This section asks what pressure brings the mean nearest-neighbour distance of InNiPd2 (F-43m) to 2.664 Å. A tolerance of 0.001 Å applies, and the calculations use PBEsol in Quantum ESPRESSO. Calculations are available only at 0, 2, 4 and 6 GPa.

The first setting tried is 0 GPa. It gives 2.674 Å. So far the value is too high. The relevant fact is that pressure usually brings the atoms closer together. Accordingly, 4 GPa is tried next. Its result is 2.654 Å. A straight line through the last two runs reaches the target at about 2.0 GPa. The nearest available setting is 2 GPa, which gives 2.664 Å. With this value the target is reached within the tolerance. The search is complete.

The table below lists all runs described above. They appear in the order in which they were made.

```
pressure (GPa),mean nearest-neighbour distance (Å)
0,2.674
4,2.654
2,2.664
```